Searching among crystals of space group C2/m that contain nickel for a crystal with a chosen transverse speed of sound

Target for this search: a transverse speed of sound of 2.657 km/s, within 0.040 km/s, among 10 crystals of space group C2/m that contain nickel. Candidates are calculated in turn with PET-OMat-S in UPET.

Earlier calculations already provide volume per atom for all candidates, summarised in this table.

```
candidate,volume per atom (Å³)
CoNi2Ru,11.6
MnFe2Ni3,11.4
NiCu4,11.5
Ni3Sb4,18.9
Fe2Co4Ni,11.1
NiPtRu2,13.6
Ni3Ag2Sn2,17.5
Ni4Pt3,13.1
In2NiAg,20.4
Ni3Cu4,11.3
```

For crystals of space group C2/m that contain nickel, earlier results indicate that transverse speed of sound mostly falls where volume per atom is larger. The search uses this to pick candidates.

A first calculation on Ni3Ag2Sn2 yields 1.478 km/s.

The value lies below the target. A candidate with a smaller volume per atom is needed. Fe2Co4Ni, at 11.1 Å³, gives 2.633 km/s.

This crystal is the one that was looked for, and the search ends here.